To find out which pressure brought the density of RuB4 (Pnnm) to 6.083 g/cm³ (within 0.008 g/cm³), I did a series of calculations in MACE with MACE-MPA-0. I was limited to runs at 0, 2, 4, 6 and 8 GPa, so no intermediate settings were tried.

My first run was at 0 GPa. It gave 5.923 g/cm³. With the result too low, I used the fact that pressure raises the density to pick the side of the next step. 2 GPa gave 5.965 g/cm³. A straight line through the last two runs reached the target at about 7.6 GPa. The nearest available setting was 8 GPa, which gave 6.085 g/cm³. The result was within the tolerance, which ended the search after three runs.